The aim is to find, among 13 crystals of space group P3m1, one whose density of states near the Fermi level equals 0.280 states/eV per atom within 0.020 states/eV per atom. Candidates are calculated one at a time with rVV10, using VASP 6.6.1.

The table below gives the known mean atomic mass for every candidate.

| candidate | mean atomic mass (u) |
|---|---|
| AlBPN | 21 |
| AlBTeC | 44 |
| AlBAsN | 32 |
| V3GeSnC3 | 48 |
| Nb3GeSnC3 | 63 |
| AlBSbN | 43 |
| ZrTaNb2N4 | 64 |
| Si2GeSnC2 | 45 |
| ZrHfNb2N4 | 64 |
| Pt2Si3Sn2C3 | 75 |
| Re2TeS3 | 99 |
| Re2TeSe2S | 115 |
| TiMoSe2S2 | 61 |

For crystals of space group P3m1, earlier results indicate that the density of states near the Fermi level is mostly higher where the mean atomic mass is higher. This trend guides the search. AlBSbN is calculated first and gives a density of states near the Fermi level of 0.178 states/eV per atom. The value is too low. We therefore turn to TiMoSe2S2, whose mean atomic mass is higher at 61 u, and obtain 0.322 states/eV per atom. Being above the target, the result calls for a lower mean atomic mass. The next candidate, V3GeSnC3 at 48 u, gives 0.691 states/eV per atom. Against the rule of thumb, V3GeSnC3 leads away from the target, indicating that the mean atomic mass alone does not decide the result. We continue the search. To lower the result, we select AlBTeC, with a lower mean atomic mass of 44 u. Its value is 0.285 states/eV per atom. This crystal meets the target, and no further candidates are examined.